# Adjustment of strain along [100] under uniaxial stress to reach a chosen band gap for HfSnO4 (Cmmm)

Calculations with rev-vdW-DF2 in CP2K 2026.2 serve to establish the strain along [100] under uniaxial stress at which HfSnO4 (Cmmm) attains a band gap of 2.107 eV, within 0.009 eV. The available runs are restricted to the settings 0, +1, +2 and +3 %.

Starting at 0 %, the calculation returns 2.169 eV.
Because the initial run was made at the extreme setting and its value was too high, the search could continue in one direction only. At +1 % the value is 2.105 eV.
This lies within the tolerance, and the search is complete after two runs.